This section looks among 10 crystals of space group I-4m2 for one whose band gap lies within 0.1 eV of 1.6 eV. Each candidate was calculated in turn with PBEsol in GPAW. I took the structures from an earlier relaxation with PBE. The following table gives the known mean atomic mass for every candidate.

\begin{tabular}{lr}
\hline
candidate & mean atomic mass (u) \\
\hline
VGaO4 & 30.78 \\
YNbSi2O8 & 30.50 \\
TaSi2BiO8 & 47.84 \\
AlGa2As3 & 65.20 \\
ScNbSi2O8 & 26.84 \\
GaIn2N3 & 56.90 \\
HfNbO4 & 55.90 \\
Sc2GeTe4 & 96.13 \\
FeCoPd2 & 81.90 \\
LaNbSi2O8 & 34.66 \\
\hline
\end{tabular}

Earlier results for crystals of space group I-4m2 show that those with a higher mean atomic mass mostly have a smaller band gap, and I used this to guide the choice.

A first calculation for YNbSi2O8 gave 2.6 eV.

With the result too high, a higher mean atomic mass was called for, and TaSi2BiO8 (47.84 u) came next, giving 1.6 eV.

This crystal is the one that was sought, and the search ended after two runs.